At what strain along [100] under uniaxial stress does the volume per atom of La2MnSnO6 (C2/m) come to 13.218 Å³, within 0.010 Å³? Calculations with PBEsol in Quantum ESPRESSO answer this. The available settings are limited to -2, -1, 0, +1 and +2 %.

The first run, at 0 %, gives 13.279 Å³.

Our current value is too high, and stretching a crystal usually gives it more volume. The search therefore moves to -1 %, which gives 13.223 Å³. That is within the tolerance, so the search ends here.